The question addressed here is which share of Sn replaced by Si gives YMn6Ge2Sn4 (P6/mmm) a longitudinal speed of sound of 5.73 km/s, to within 0.05 km/s. Runs are carried out with MACE-MPA-0 in MACE. Runs may be carried out at 25, 50, 75 and 100 %, and at no other settings.

A first calculation at 100 % returns 6.03 km/s.

Next is 75 %, which gives 5.72 km/s. It was chosen because the first run, at an extreme of the range, gave a value above the target, so only one side of the range was left to search. With this the target of 5.73 km/s is met to within tolerance, and no further runs are needed.